**Adjusting biaxial strain in the (001) plane to reach a set density for HfSi5N8 (I-4)**

At which biaxial strain in the (001) plane does the density of HfSi5N8 (I-4) reach 4.891 g/cm³, within 0.004 g/cm³? This is answered with HSE06 calculations in VASP 6.6.1. The accessible settings are limited to 0, +1, +2 and +3 %, and no intermediate values can be run.

A first run at +2 % yields 4.865 g/cm³. It is known that stretching a crystal usually lowers its density. With the current value too low, the search moves to +1 %, and the run returns 4.894 g/cm³. This is within the tolerance of the target, and the search ends. Between the runs, interpolation puts the point of exactly 4.891 g/cm³ at about +1.10 %.